It is to be determined at which biaxial strain in its plane a band gap of 2.13 eV ± 0.01 eV is obtained for W2Se3S (single layer). HSE06 calculations are run in VASP for this. The calculations were done on structures that had previously been relaxed with PBEsol. No settings other than 0, +0.5, +1 and +2 % are accessible for the runs.

At 0 %, a value of 2.25 eV is found in the first run.

Too high a value was returned by the first run, made at an extreme setting. This left settings on a single side, of which +0.5 % was taken next. It gave 2.20 eV.

Linear estimation from the last two runs points to about +1.20 %, so +1 % is used as the nearest setting. This yields 2.13 eV.

This result is accepted, as it falls within the tolerance of the target. The search required three runs.